Which of the crystals that contain tin has the required band gap

Exercise: which of 14 crystals that contain tin has a band gap of 1.185 eV, within 0.200 eV? The band gap is calculated one candidate at a time with HSE06@PBE in GPAW. The crystal structures were relaxed beforehand with PBEsol. Known values of the mean atomic mass for the candidates are as follows.

```json
[
  {"candidate": "Hf3Si2Ge2SnO16", "structure": "P1", "mean atomic mass (u)": 46.3},
  {"candidate": "GeSnSeS", "structure": "Pmc2_1", "mean atomic mass (u)": 75.6},
  {"candidate": "ZrSnN2", "structure": "Ima2", "mean atomic mass (u)": 59.5},
  {"candidate": "MgZn2CdSn2O8", "structure": "C2/m", "mean atomic mass (u)": 45.2},
  {"candidate": "K2SnCl6", "structure": "P2_1/c", "mean atomic mass (u)": 45.5},
  {"candidate": "SnF2", "structure": "rutile", "mean atomic mass (u)": 52.2},
  {"candidate": "BaSn2PbO6", "structure": "Pmm2", "mean atomic mass (u)": 67.8},
  {"candidate": "MgCdSnO3", "structure": "P3m1", "mean atomic mass (u)": 50.6},
  {"candidate": "GeSn3O8", "structure": "Pmmm", "mean atomic mass (u)": 46.4},
  {"candidate": "SnSeS", "structure": "Cm", "mean atomic mass (u)": 76.6},
  {"candidate": "CaGe2Sn3O6", "structure": "Cm", "mean atomic mass (u)": 53.1},
  {"candidate": "Sr2ZrSnO6", "structure": "Fm-3m", "mean atomic mass (u)": 48.1},
  {"candidate": "SiGe2SnO8", "structure": "Pm", "mean atomic mass (u)": 35.0},
  {"candidate": "SnO2", "structure": "P2_1", "mean atomic mass (u)": 50.2}
]
```

The choice is guided by a trend seen in earlier results for crystals that contain tin: a higher mean atomic mass mostly comes with a smaller band gap.

1. For CaGe2Sn3O6, the first candidate, the calculation gives 1.882 eV.
2. The value exceeds the target, so the choice moves to a higher mean atomic mass. ZrSnN2 (59.5 u) gives 2.138 eV.
3. The rule of thumb fails for ZrSnN2: its result is further from the target. The mean atomic mass does not account for everything, so the search goes on. As the last result was too high, the search moved to a higher mean atomic mass and took BaSn2PbO6 (67.8 u), giving 2.733 eV.
4. Contrary to the expected trend, BaSn2PbO6 lies further from the target. The mean atomic mass alone does not decide the outcome, and we proceed. With the value too high, a higher mean atomic mass is sought, and SnSeS (76.6 u) is selected. It returns 1.109 eV.

This crystal is the one sought, and the search ends.